For AlGa6InP8 (Pm), the strain along [010] under uniaxial stress is sought at which the volume per atom comes to 22.71 Å³ (within 0.02 Å³). Calculations with GFN1-xTB in tblite were used for this. It should be kept in mind that calculations are possible at -1.6, -0.8, 0, +0.8 and +1.6 % and at no other settings.

The first run, at -1.6 %, gives 22.47 Å³.

The value so far is too low. Since stretching a crystal usually gives it more volume, the next run uses -0.8 %, which gives 22.56 Å³.

The linear estimate based on the last two points is about +0.53 %. Since +0.8 % is the nearest setting that can be used, it was run next and yields 22.72 Å³.

This falls within the tolerance, so the search is complete after three runs.